Among 10 films with (11-20) faces, the one with an electron affinity of 3.417 eV, within 0.080 eV, is sought. The electron affinity is calculated with PBEsol in VASP 6.6.1 for one candidate at a time. Earlier calculations provide the band gap for each candidate. These values are collected below.

\begin{tabular}{lrrr}
\hline
candidate & crystal structure & film & band gap (eV) \\
\hline
ScAlO3(11-20) & R3m & 8.0 Å & 4.0 \\
AgAuI2(11-20) & R3m & 4.6 Å & 1.5 \\
SiPbC2(11-20) & R3m & 10.2 Å & 0.4 \\
AlInP2(11-20) & R3m & 10.0 Å & 1.0 \\
ZnIn4P4S(11-20) & R3m & 4.1 Å & 1.7 \\
Cd3Se2S(11-20) & P-3m1 & 3.9 Å & 0.9 \\
InAgSe2(11-20) & P3m1 & 6.4 Å & 0.8 \\
ScGaO3(11-20) & R3c & 5.2 Å & 2.9 \\
Zn2Cd2TeS3(11-20) & P3m1 & 4.0 Å & 2.6 \\
YSc2Cu3O6(11-20) & – & 10 Å, Y at the surface & 1.9 \\
\hline
\end{tabular}

Earlier results for films with (11-20) faces show that those with a larger band gap mostly have a smaller electron affinity. This is used to guide the choice of candidates.

The search starts with InAgSe2(11-20), which gives 4.576 eV. The last result exceeds the target. A candidate with a larger band gap is therefore calculated: YSc2Cu3O6(11-20) (1.9 eV), which yields 1.447 eV. A linear estimate from the last two results places the target near a band gap of 1.2 eV. The closest remaining candidate is AlInP2(11-20), at 1.0 eV, which yields 4.451 eV. From the last two results, a linear estimate points to a band gap of roughly 1.3 eV. Among those left, AgAuI2(11-20) is closest with 1.5 eV. It returns 3.422 eV. With this result inside the tolerance, the crystal is identified as the one sought, after four runs.